# A target electron affinity among films with (110) faces

Which of 8 films with (110) faces has an electron affinity of 4.61 eV, within 0.10 eV? The electron affinity is calculated with PBEsol in ABINIT 10.8.3 for one candidate at a time.

The following table reports the band gap of each candidate from earlier calculations.

| candidate | crystal structure | film | band gap (eV) |
|---|---|---|---|
| NaBr(110) | rock salt | 4.2 Å | 3.950 |
| Mg3Te2S(110) | – | 12 Å, S at the surface | 0.560 |
| CaCl2(110) | fluorite | 9.4 Å | 4.570 |
| Zn5Se3S2(110) | – | 10 Å, S at the surface | 1.755 |
| TiSnS4(110) | – | 8 Å, S at the surface | 0.583 |
| CsI(110) | rock salt | 13.5 Å | 3.470 |
| ZrHfO4(110) | I4_1/a | 3.6 Å | 3.668 |
| Zn2SeS(110) | – | 8 Å, S at the surface | 1.913 |

Within films with (110) faces, earlier results link a larger band gap to a smaller value of electron affinity in most cases. The candidates are chosen accordingly.

Starting with Zn2SeS(110), the electron affinity is found to be 3.93 eV.

To raise the value, the next candidate is Zn5Se3S2(110), with a smaller band gap of 1.755 eV. Its result is 3.99 eV.

The result lies below the target. The search therefore moves to TiSnS4(110), whose band gap is smaller at 0.583 eV, and obtains 5.51 eV.

No untried candidate has a band gap between 0.583 eV and 1.755 eV, which is the range that the guiding rule and the results so far indicate for the wanted crystal. The search therefore stops at this point. Its closest result was the value of 3.99 eV for Zn5Se3S2(110).